The biaxial strain in the (001) plane at which NaNiO2 (C2/m) reaches a target density

The question here is which biaxial strain in the (001) plane gives NaNiO2 (C2/m) a density of 5.045 g/cm³, within 0.007 g/cm³. We calculate the density with LDA, using CP2K. We can only run the calculations at -0.75, 0, +0.75 and +1.5 %.

We start at -0.75 % and obtain 5.135 g/cm³.

So far the result is too high. We know that stretching a crystal usually lowers its density. This points to 0 %, which yields 5.086 g/cm³.

A straight line through the last two runs reaches the target at about +0.63 %. The nearest available setting is +0.75 %, which gives 5.042 g/cm³.

This meets the target of 5.045 g/cm³ within the tolerance, and the search finishes after three runs.